Among 13 crystals that contain silicon, we look for a minimum direct gap of 3.39 eV within 0.20 eV, calculating one candidate after another with LAK in VASP 6.6.1. Before these calculations, all structures were relaxed with a different method, PBE. The following table gives the known mean atomic mass for all candidates.

```
candidate	mean atomic mass (u)
Si5Sn2Pb (Pm)	73.1
ZrHfSi2O8 (I-4m2)	37.8
SiO2 (Pna2_1)	20.0
SnSiO4 (P2_1)	35.1
ZnSiO3 (C2/m)	28.3
Si7Sn (R3m)	39.4
MgSiN2 (P3m1)	20.1
HfSiO4 (I4_1/amd)	45.1
ZrSi4C5 (R3m)	26.4
Si9Ge (I-4m2)	32.5
SiO2 (P3_121)	20.0
Si6GeSn (R3m)	45.0
SiO2 (C2)	20.0
```

Earlier results for crystals that contain silicon show that those with a higher mean atomic mass mostly have a smaller minimum direct gap. This guides the choice of candidates.

First, Si6GeSn: the result is 0.75 eV. The result falls short of the target. We move to a lower mean atomic mass and take ZnSiO3 (28.3 u), which yields 3.46 eV. The result is close enough to 3.39 eV, and this crystal completes the search.